### Reaching a target electron affinity in Cs2SnCl6 (Fm-3m) by adjusting the thickness of a film with (110) faces

The question is at which thickness of a film with (110) faces the electron affinity of Cs2SnCl6 (Fm-3m) reaches 3.87 eV, within 0.03 eV. Calculations with PBEsol in VASP 6.6.1 are used to answer it. Calculations are available only at 3.7, 7.3, 11 and 14.6 Å.

The search begins at 7.3 Å, which yields 4.26 eV. The target lies below this value. A second run at 14.6 Å is needed to see which way the value moves. It returns 4.53 eV. The last step went the wrong way. The next run is therefore at 3.7 Å, on the other side. It gives 3.86 eV. The target of 3.87 eV is thus met within the tolerance. The search ends after three runs.